We want the volume per atom of ReMoTe2S2 (Imm2) to come to 22.08 Å³, within 0.03 Å³, and ask which biaxial strain in the (010) plane achieves this. The answer comes from PET-MAD-S 1.6 calculations in UPET 0.3.1. We can carry out runs at -1, 0, +1 and +2 % and at no other settings.

We begin at 0 % and obtain 21.86 Å³. So far the value is too low. Physics gives a clear hint here: stretching a crystal usually gives it more volume. Following that hint, we move to +2 % and obtain 22.31 Å³. By a straight-line estimate from the two latest runs, we need about +1.0 %. The closest setting is +1 %, which gives 22.09 Å³. The search is finished, since this value is close enough to 22.08 Å³. It took three runs.